We look among 8 crystals of space group R3m for one with a mean nearest-neighbour distance of 2.5416 Å, within 0.0200 Å. Each candidate is calculated separately with SevenNet-l3i5 in SevenNet. The table lists the mean atomic mass of the candidates, which is known in advance.

```json
[
  {"candidate": "Zr2Fe2AsI", "mean atomic mass (u)": 82.66},
  {"candidate": "Zn4PbTe2Se3", "mean atomic mass (u)": 96.08},
  {"candidate": "ZnSiN2", "mean atomic mass (u)": 30.37},
  {"candidate": "AlIn3AsP3", "mean atomic mass (u)": 67.41},
  {"candidate": "Al2Ga3AsP4", "mean atomic mass (u)": 46.20},
  {"candidate": "Ga2In2SbAs3", "mean atomic mass (u)": 89.45},
  {"candidate": "Hf2VMo2N5", "mean atomic mass (u)": 66.99},
  {"candidate": "BaTiO3", "mean atomic mass (u)": 46.64}
]
```

For crystals of space group R3m, earlier results suggest a simple rule: a higher mean atomic mass usually means a larger mean nearest-neighbour distance. We let this rule steer the search.

1. The first calculation, for Hf2VMo2N5, gives 2.1404 Å.
2. With the value too low, the next choice is Zn4PbTe2Se3, which has a higher mean atomic mass of 96.08 u and gives 2.5958 Å.
3. A straight line through the last two results puts the target at a mean atomic mass of about 92.62 u. Of the crystals left, Ga2In2SbAs3 comes nearest (89.45 u), and it gives 2.5841 Å.
4. Fitting a straight line to the last two results points to a mean atomic mass of about 65.37 u. The nearest candidate left is AlIn3AsP3 with 67.41 u, and we find 2.5374 Å.

The search ends here, since this is the crystal we wanted.